**Which of the crystals of two elements has the wanted transverse speed of sound**

Which of 11 crystals of two elements has a transverse speed of sound of 2.80 km/s, within 0.09 km/s? The transverse speed of sound is calculated for one candidate at a time with PET-OMat-S in UPET 0.3.1. The mean atomic mass of each candidate is already known and listed below.

```
candidate   structure  mean atomic mass (u)
NbRu           P4/mmm                  97.0
Ni3Si      Cu3Au type                  51.0
Ta2Cu          P4/mmm                 141.8
Si5Ge7             Cm                  54.1
Fe3Pd2         I4/mmm                  76.1
MoO3           P4/nmm                  36.0
Li9Si4       P6_3/mmc                  13.4
Al3Mo5         I4/mcm                  70.1
Ni8W           I4/mmm                  72.6
InAu           P4/mmm                 155.9
Co4Rh            I4/m                  67.7
```

Within crystals of two elements, the transverse speed of sound is mostly lower where the mean atomic mass is higher. Earlier results show this trend. It guides which candidate comes next.

Starting with Si5Ge7 gives 3.55 km/s.

This is too high. A crystal with a higher mean atomic mass is next: Ni8W, with 72.6 u. It gives 2.94 km/s.

A straight line through the last two results puts the target at a mean atomic mass of about 76.8 u. Of the candidates left, Fe3Pd2 comes nearest, with 76.1 u. It gives 2.24 km/s.

Search closed without a match after three runs. The results so far and the search rule put the wanted mean atomic mass between 72.6 u and 76.1 u. No untried candidate has a mean atomic mass in that interval. The closest result was that of Ni8W, at 2.94 km/s.